The question here is which of 12 crystals that contain silicon has a volume per atom of 12.934 Å³, within 0.200 Å³. We calculate the volume per atom one candidate at a time, with LDA in Quantum ESPRESSO.

To guide the choice, here is the known mean atomic mass of each candidate.

| candidate | structure | mean atomic mass (u) |
|---|---|---|
| TiPtSi | half-Heusler | 90.3 |
| TaSi | Cmmm | 104.5 |
| ZrSi5N8 | I-4 | 24.6 |
| TaVSi2 | Pmmm | 72.0 |
| VSi2 | Fddd | 35.7 |
| ScSiO | R-3m | 29.7 |
| IrSi | Pnma | 110.2 |
| CoPdSi | P6_3/mmc | 64.5 |
| TiPdSi | Pnma | 60.8 |
| TiSi3C4 | P3m1 | 22.5 |
| TiTaSi2Ge2 | F222 | 71.7 |
| Co2RuSi6 | P-3m1 | 43.0 |

The search draws on a trend seen in earlier results for crystals that contain silicon: a higher mean atomic mass mostly comes with a larger volume per atom.

For TiPtSi, the first candidate, we get 16.249 Å³.

We need to come down, so we try VSi2, whose mean atomic mass of 35.7 u is lower. The calculation gives 12.191 Å³.

Going by a straight line through the last two points, the target should sit at a mean atomic mass of about 45.7 u. The best match still available is Co2RuSi6, with 43.0 u. Its result is 12.948 Å³.

That matches 12.934 Å³ within the tolerance, so this crystal is the one, found after three runs.